A search of sheets that contain selenium by electron affinity

There are 13 sheets that contain selenium to choose from. The target is an electron affinity of 4.987 eV, with a tolerance of 0.060 eV. The candidates are calculated one after another with optB88-vdW in VASP. These calculations start from structures that had already been relaxed with PBE+D3(BJ).

For each candidate, the band gap is already known from earlier work. The table shows these values.

```
candidate           form  band gap (eV)
MoSeS           2 layers            0.9
SnSeS           2 layers            0.8
Mo2SeS3         2 layers            1.0
Bi2Se3          2 layers            0.5
PtSnSe4     single layer            0.8
WSeS            2 layers            1.1
InBiSe3         2 layers            0.5
Ta2GaBiSe8      2 layers            0.6
WMoSe4          3 layers            1.0
ZrHf2Se6        4 layers            0.3
Sb2Se3      single layer            0.6
InSe            3 layers            0.7
ZrHfSe4     single layer            0.4
```

Earlier results for sheets that contain selenium show a trend. Those with a larger band gap mostly have a smaller electron affinity. We use this to guide the choice. The first candidate is WSeS. Its electron affinity comes out as 3.686 eV. The value lies below the target. A crystal with a smaller band gap is therefore next. This is Ta2GaBiSe8, at 0.6 eV. The result is 5.071 eV. The value lies above the target. A crystal with a larger band gap is therefore next. This is InSe, at 0.7 eV. The result is 4.977 eV. This crystal meets the target. No further candidates need to be checked.